Which of the films with (100) faces has the surface energy I want?

Among 13 films with (100) faces I want to find one with a surface energy of 1.086 J/m², within 0.040 J/m². The surface energy is computed with CHGNet 0.3.0+D3(BJ) in the chgnet package for one candidate after another.

Earlier calculations give me the mean nearest-neighbour distance for each candidate, as follows.

| candidate | crystal structure | film | mean nearest-neighbour distance (Å) |
|---|---|---|---|
| ScInO3(100) | C2/m | 17.3 Å | 2.0834 |
| LuTiClO3(100) | C2/m | 9.5 Å | 2.0372 |
| Ag2Se(100) | P2_12_12_1 | 6.7 Å | 2.6501 |
| HfSiSe(100) | P4/nmm | 7.1 Å | 2.5886 |
| Sr2NiWO6(100) | I4/m | 8.4 Å | 2.0006 |
| Sc2InN3(100) | C2/m | 14.4 Å | 2.1827 |
| Si2GeN4(100) | P2_1/m | 13.5 Å | 1.7381 |
| GeSnO4(100) | P-42_1m | 9.2 Å | 1.9057 |
| MgSiN2(100) | Pna2_1 | 13.3 Å | 1.8001 |
| SrTiO3(100) | I4/mcm | 11.0 Å | 2.0024 |
| YSc2InN4(100) | I-4m2 | 11.6 Å | 2.2218 |
| SiGeO4(100) | Cmmm | 12.3 Å | 1.7782 |
| Al4GaAs5(100) | Imm2 | 8.0 Å | 2.4242 |

Earlier results tell me that, for films with (100) faces, the surface energy mostly goes down when the mean nearest-neighbour distance goes up. This guides which candidate I try next.

I start with ScInO3(100), whose surface energy comes out at 1.031 J/m².

The result is too low. The next candidate should have a smaller mean nearest-neighbour distance, so I take SrTiO3(100), with 2.0024 Å, and obtain 1.209 J/m².

Drawing a straight line through the two latest points, I expect the target at a mean nearest-neighbour distance of about 2.0584 Å. I take LuTiClO3(100), at 2.0372 Å, the nearest one left, and obtain 1.063 J/m².

The result lies within the tolerance of the target, which makes this the crystal I wanted.